Crystals of space group P-31m screened by volume per atom

The aim is to find, among 8 crystals of space group P-31m, one with a volume per atom of 29.997 Å³, within 0.600 Å³. Candidates are calculated one after another with rev-vdW-DF2 in VASP.

The mean atomic mass is already known for every candidate:

| candidate | mean atomic mass (u) |
|---|---|
| InGeTe3 | 114.05 |
| AlGeTe3 | 96.48 |
| TiMo2S6 | 48.01 |
| TiV2S6 | 38.01 |
| TlGeTe3 | 131.96 |
| SnCl3 | 56.27 |
| Hf2NbTe6 | 135.05 |
| GaGeTe3 | 105.03 |

The search relies on a trend seen in earlier results for crystals of space group P-31m. Those with a higher mean atomic mass mostly have a larger volume per atom.

The first calculation, for TiMo2S6, gives 17.757 Å³.

The value lies below the target, so the next candidate needs a higher mean atomic mass. TlGeTe3, with 131.96 u, gives 31.741 Å³.

A linear estimate through the last two points gives a mean atomic mass of about 121.49 u. The nearest candidate still untried is InGeTe3, at 114.05 u, and it gives 31.915 Å³.

This is against the rule of thumb: InGeTe3 lies further from the target. Other factors besides the mean atomic mass matter. The search continues. Since the value is too high, GaGeTe3 is chosen next for its lower mean atomic mass, 105.03 u. It gives 29.957 Å³.

That matches the target of 29.997 Å³, so this is the crystal sought. The search stops here.